**Control of density in Y2SO2 (P-3m1) by biaxial strain in the (11-20) plane**

We determine, with PBE calculations in VASP 6.6.1, the biaxial strain in the (11-20) plane that brings the density of Y2SO2 (P-3m1) to 4.73 g/cm³ within 0.01 g/cm³. Calculations are available only at -1, 0, +1 and +2 %.

The first run, at 0 %, gives 4.84 g/cm³.

So far the value is too high. The next setting, +2 %, is chosen on the side indicated by the fact that stretching a crystal usually lowers its density, and it gives 4.73 g/cm³.

The result lies within the tolerance, so the search stops here.